Al (fcc): finding the biaxial strain in the (110) plane that gives the wanted density

The task: find the biaxial strain in the (110) plane at which Al (fcc) has a density of 2.770 g/cm³, within 0.004 g/cm³. We use MEAM in LAMMPS 22 Jul 2025 for each run. Only a fixed set of settings can be run: -3.6, -2.4, -1.2 and 0 %.

The first try is at 0 %, and it gives 2.708 g/cm³. With the value too low, we look to what we know: stretching a crystal usually lowers its density. This points to -2.4 %, which gives 2.768 g/cm³. Good, that is within the tolerance. No more runs are needed.